## Solution sheet: biaxial strain in the (100) plane and the volume per atom of Ge2SiN4 (I-42d)

We look for the biaxial strain in the (100) plane that brings the volume per atom of Ge2SiN4 (I-42d) to 10.280 Å³. A deviation of 0.010 Å³ is allowed. The method is LDA, in CP2K 2026.2. The available settings are -2.25, -1.5, -0.75 and 0 %, and no others.

The calculation at 0 % comes first. It gives 10.377 Å³.
So far the value is too high. Since stretching a crystal usually gives it more volume, we move to -0.75 %. The result is 10.306 Å³.
Right direction, not far enough. We continue to -2.25 % and get 10.165 Å³.
The results at -2.25 % and -0.75 % bracket the target. The next run is at -1.5 %, which lies in between. It gives 10.236 Å³.
Settings -1.5 % and -0.75 % are neighbours. The target 10.280 Å³ lies between their results. Neither result is close enough. -0.75 % comes closest, with 10.306 Å³. On a straight line between the two, the target is reached at about -1.03 %.